# Worked example: choosing among crystals that contain scandium by Debye temperature

The task is to pick from 9 crystals that contain scandium the one whose Debye temperature comes within 8.00 K of 312.28 K. Calculations with MACE-MPA-0 in MACE are run for one candidate at a time. The table below lists, for each candidate, the mean nearest-neighbour distance obtained in earlier calculations.

```
candidate          mean nearest-neighbour distance (Å)
ScPdSi (P-62m)                                  2.6256
Sc2GaAuGe2 (Pmm2)                               2.6724
ScInBi2O6 (R3)                                  2.1527
ScVGa2 (Pmmm)                                   2.7152
LuYSc2Ta4O16 (C2)                               1.9648
LuSc2AlO6 (R3)                                  2.0071
ScTaO4 (P2/c)                                   1.9663
Sc2TeSeO (P1)                                   2.4395
ScGa3In2N6 (P31m)                               2.0072
```

Earlier results for crystals that contain scandium show that mean nearest-neighbour distance and Debye temperature mostly move in opposite directions, so that a larger mean nearest-neighbour distance tends to go with a smaller value of Debye temperature. We use this to guide the choice among the candidates.

First we calculate Sc2TeSeO and obtain a Debye temperature of 256.25 K. Since the result is too low, we choose ScInBi2O6, whose mean nearest-neighbour distance of 2.1527 Å is smaller. The calculation gives 299.80 K. If the last two results are joined by a straight line, the target falls at a mean nearest-neighbour distance of about 2.0705 Å. The remaining candidate closest to this is ScGa3In2N6, with 2.0072 Å, and we find 425.42 K. Having completed three runs, we can state the outcome of the exercise. The rule of the search, read against the results obtained, requires a mean nearest-neighbour distance between 2.0072 Å and 2.1527 Å if the crystal is to reach 312.28 K. Since none of the remaining candidates has a mean nearest-neighbour distance in that range, the search stops here without a match, the nearest result being 299.80 K for ScInBi2O6.